# Searching crystals that contain scandium for a chosen elastic constant C44

Which of 12 crystals that contain scandium has an elastic constant C44 of 70 GPa, within 2 GPa? We calculate the elastic constant C44 one candidate at a time with PET-OMAD-S in UPET 0.3.1. Earlier calculations give the volume per atom of each candidate, as the following table lists.

```
candidate              volume per atom (Å³)
ScGaNi2 (Heusler)                    13.231
ScGaCu2 (Heusler)                    14.182
YSc3Al3N7 (R3m)                      10.347
Sc3V3N8 (P-6)                        14.225
ScNiSb (half-Heusler)                18.324
Sc3Al2GaN6 (R3)                      12.420
ScCu2Si2 (I4/mmm)                    14.268
Sc3Ga3WO12 (R3)                      10.779
Sc2CS (P3m1)                         19.502
Sc2Ge (P6_3/mmc)                     18.811
ScAu4 (I4/m)                         17.170
Y3Sc2InSb6 (P3m1)                    27.148
```

Earlier results on crystals that contain scandium guide the search. In that group, crystals whose volume per atom is larger mostly have a lower elastic constant C44.

ScGaCu2 comes first. Its elastic constant C44 is 57 GPa.

The result falls short of the target. Next comes ScGaNi2, whose volume per atom is smaller at 13.231 Å³, and it yields 65 GPa.

That is too low, so we take a crystal with a smaller volume per atom: Sc3Al2GaN6, with 12.420 Å³. It gives 66 GPa.

We need a smaller volume per atom and take Sc3Ga3WO12, with 10.779 Å³. It returns 69 GPa.

The result satisfies the target 70 GPa, so the search ends here. It takes four runs.